Which of 13 crystals that contain gallium has a formation energy of −0.4391 eV/atom, within 0.0400 eV/atom? We calculate the formation energy candidate by candidate with PET-OMAD-S in UPET.

For each candidate, the volume per atom is known from earlier calculations. The table lists these values.

| candidate | structure | volume per atom (Å³) |
|---|---|---|
| GaP | P4_2/mnm | 21.2 |
| Hf3GaN2 | Immm | 14.1 |
| Y6GaPbBC | P4mm | 23.4 |
| YAl4GaN6 | P3m1 | 11.7 |
| AlGa2InP4 | P-42m | 21.4 |
| Ga4As3P | Pm | 22.0 |
| Al3Ga3Sb5As | P3m1 | 27.9 |
| Al3Ga3P5N | Pmm2 | 18.6 |
| Ga5In3Sb8 | Pm | 30.8 |
| GaInPt | half-Heusler | 19.6 |
| GaGeSbSe4 | I-4m2 | 23.7 |
| Ga3SbAsP | Imm2 | 23.6 |
| AlGa2Sb3 | Imm2 | 28.7 |

Earlier results for crystals that contain gallium show that those with a larger volume per atom mostly have a higher formation energy. This guides the choice of the next candidate. For Hf3GaN2, the first candidate, we obtain a formation energy of −1.1298 eV/atom. To raise the result, we pick Ga3SbAsP, whose volume per atom is larger at 23.6 Å³. The calculation gives −0.2418 eV/atom. The last two results define a line that meets the target at a volume per atom of roughly 21.5 Å³. We choose AlGa2InP4, with 21.4 Å³, and get −0.3770 eV/atom. A linear estimate from the last two results places the target near a volume per atom of 20.4 Å³. We take GaInPt, the closest remaining candidate at 19.6 Å³, and obtain −0.4652 eV/atom. The value meets the target of −0.4391 eV/atom within the tolerance, so this crystal is the one we want.